Pressure as a control on the mean nearest-neighbour distance of ZrTiSi2 (Pmmm)

At which pressure does the mean nearest-neighbour distance of ZrTiSi2 (Pmmm) reach 2.6820 Å, within 0.0010 Å? We answer this with PET-OMat-S calculations in UPET 0.3.1. Only the settings 0, 2, 4, 6 and 8 GPa are available for runs.

The search begins at 8 GPa, with a result of 2.6719 Å. So far the result is too low. We know that pressure usually brings the atoms closer together. This points to 6 GPa as the next setting, which gives 2.6787 Å. The last step went the right way but not far enough. The next run, at 4 GPa, gives 2.6850 Å. Both neighbouring settings, 4 GPa and 6 GPa, miss the tolerance, although the target of 2.6820 Å lies between their results. The search therefore reports 4 GPa as the closest, with 2.6850 Å. Interpolating linearly between the two results gives an estimate of about 5.0 GPa.